## Searching crystals of space group P-4m2 for a given Young's modulus

We want to find, among 17 crystals of space group P-4m2, a crystal with a Young's modulus of 165.8 GPa, allowing 8.0 GPa either way. The Young's modulus is calculated one candidate after another with SevenNet-0 in SevenNet. Earlier calculations give the mean nearest-neighbour distance of each candidate, as listed in the table below.

```
candidate,mean nearest-neighbour distance (Å)
Fe2Co3Cu3,2.4486
Mg2CuAgAs2,2.7043
MgZnCd2O4,2.0688
Mn2NiCuSb2,2.5835
AlPtMo6,2.5658
HfTaO4,2.0452
Al2WMo5,2.5588
SiSn3,2.6977
TiSiC2,1.9434
Rb3K3Ag2O2,2.9530
Nb6CoRh,2.6158
CrPt2W5,2.5644
ZrHf3Se8,2.7302
CuSbTe2,2.6912
Zr3HfS8,2.5871
Fe2Co3Pt3,2.6110
NbV5Pt2,2.4012
```

Earlier results for crystals of space group P-4m2 show that mean nearest-neighbour distance and Young's modulus mostly move in opposite directions, so that a larger mean nearest-neighbour distance tends to go with a smaller value of Young's modulus. We use this to guide the choice among the candidates.

Beginning with Fe2Co3Cu3, we find 124.3 GPa.

This is too low, so we turn to a crystal with a smaller mean nearest-neighbour distance: NbV5Pt2, whose mean nearest-neighbour distance is 2.4012 Å. It gives 149.1 GPa.

The value lies below the target, so the next candidate should have a smaller mean nearest-neighbour distance. We take HfTaO4, with 2.0452 Å, and obtain 147.2 GPa.

The result for HfTaO4 moved away from the target, against the rule of thumb, so the mean nearest-neighbour distance is not all that counts. We continue the search. Since the result is too low, we choose TiSiC2, whose mean nearest-neighbour distance of 1.9434 Å is smaller. The calculation gives 166.4 GPa.

This crystal is therefore the one we were looking for.